# Strain along [100] under uniaxial stress as a means of setting the band gap of AlGa3InN5 (Cm)

For AlGa3InN5 (Cm), the strain along [100] under uniaxial stress is sought that yields a band gap of 1.125 eV, with a tolerance of 0.009 eV. Answers are obtained from PBE calculations carried out with VASP. The set of settings at which runs were possible comprises 0, +1, +2 and +3 % and no others.

A first calculation is made at 0 %, giving 1.240 eV. A result that is too high at the outermost setting leaves only one direction open. The subsequent run therefore used +1 %, for which the value was 1.185 eV. A linear estimate based on the last two runs places the target near +2.1 %. The closest available setting is +2 %, which yields 1.124 eV. With 1.124 eV at +2 %, the target of 1.125 eV is reached after three runs.